## Which of the crystals of space group P-6m2 has the desired Debye temperature?

Calculations with HSE06 in the unnamed code are used to identify which of 9 crystals of space group P-6m2 reaches a Debye temperature of 703.80 K, within 10.00 K. The candidates are treated one at a time. The following table gives the volume per atom for every candidate, taken from earlier calculations.

| candidate | volume per atom (Å³) |
|---|---|
| TaRuGe | 15.1 |
| Sr2NiCuP2 | 20.3 |
| VRuGe | 13.7 |
| NbRuGe | 15.1 |
| Ta3MoN4 | 10.5 |
| LaAlGa | 24.6 |
| CrMoP2 | 13.0 |
| Sr2NiCuSb2 | 25.9 |
| Sr2NiCuAs2 | 22.0 |

The choice of candidates is guided by a trend seen in earlier results for crystals of space group P-6m2, in which a larger volume per atom is mostly accompanied by a lower Debye temperature.

For LaAlGa, the first crystal examined, the result is 366.92 K.

With the value below the target, CrMoP2 is chosen for its smaller volume per atom of 13.0 Å³. Its result is 706.53 K.

This is the crystal the search was meant to find, and it took two runs to reach it.